Which of 9 crystals of space group P-4m2 has a minimum direct gap of 0.5 eV, to within 0.1 eV? We calculate the minimum direct gap with r2SCAN in VASP 6.6.1, one candidate at a time. We did not relax the structures with the same method: that step had already been done with PBEsol.

Before any calculation, we already know the mean atomic mass of each candidate, as listed below.

```
candidate   mean atomic mass (u)
Li12CrMoN8                  15.6
AlGa3As2N2                  51.8
AlInSbP                     73.6
NbAsO4                      38.6
Ga2AsP                      61.3
In2AsP                      83.9
Zr3HfO8                     48.3
Al2AsP                      40.0
NbAlO4                      30.6
```

To choose the next candidate, we use a trend seen in earlier results for crystals of space group P-4m2: where the mean atomic mass is higher, the minimum direct gap is mostly smaller.

1. The first candidate is Li12CrMoN8, and its minimum direct gap comes out as 2.1 eV.
2. This is too high, so we turn to a crystal with a higher mean atomic mass: NbAsO4, whose mean atomic mass is 38.6 u. It gives 1.0 eV.
3. A linear estimate from the last two results points to a mean atomic mass of about 49.1 u. Of those left, Zr3HfO8 is nearest at 48.3 u. It gives 4.7 eV.
4. The result for Zr3HfO8 moved away from the target, against the rule of thumb, so the mean atomic mass is not all that counts. We continue the search. Since we are above the target, we choose a crystal with a higher mean atomic mass. In2AsP, at 83.9 u, gives 0.6 eV.

The search is finished, since this crystal comes close enough to 0.5 eV. It took four runs.